# Finding the thickness of a film with (001) faces that sets the electron affinity of AlN (rock salt)

We wish to know the thickness of a film with (001) faces at which the electron affinity of AlN (rock salt) comes to 1.50 eV, give or take 0.03 eV. Calculations with PBEsol, carried out in VASP 6.6.1, will settle the question. Only the settings 4, 6.1, 8.1 and 10.1 Å can be computed. Intermediate values are not available.

The first run, at 10.1 Å, gives 1.44 eV. With the first run made at a limit of the range and its value too low, settings on only one side are left for consideration. 6.1 Å is selected next. The result is 1.66 eV.

The runs at 6.1 Å and 10.1 Å bracket the target. A run at 8.1 Å, inside that interval, yields 1.51 eV. The value is now close enough to 1.50 eV, and no further runs are needed.